**Selecting among sheets that contain zirconium by ionisation energy**

Among 8 sheets that contain zirconium, the task is to find one with an ionisation energy of 6.057 eV, within 0.030 eV. The ionisation energy is calculated with LDA in Quantum ESPRESSO 7.5, one candidate at a time.

The following table gives the band gap of the candidates, based on earlier calculations.

| candidate | form | band gap (eV) |
|---|---|---|
| ZrHfI2N2 | single layer | 0.734 |
| Zr2PtSnSe8 | single layer | 0.280 |
| ZrS3 | single layer | 0.898 |
| ZrS2 | 5 layers | 0.656 |
| ZrSeS | 4 layers | 0.322 |
| Zr2Se3S | single layer | 0.297 |
| ZrSe2 | single layer | 0.262 |
| ZrHfN2Cl2 | single layer | 2.117 |

The selection is guided by a trend seen in earlier results for sheets that contain zirconium: a larger band gap mostly comes with a higher ionisation energy.

The search begins with Zr2PtSnSe8. Its ionisation energy is 5.606 eV.

That is too low. A candidate with a larger band gap is needed, so ZrS3 (0.898 eV) comes next and gives 6.053 eV.

That value is close enough to 6.057 eV, so this crystal is the one sought, found after two runs.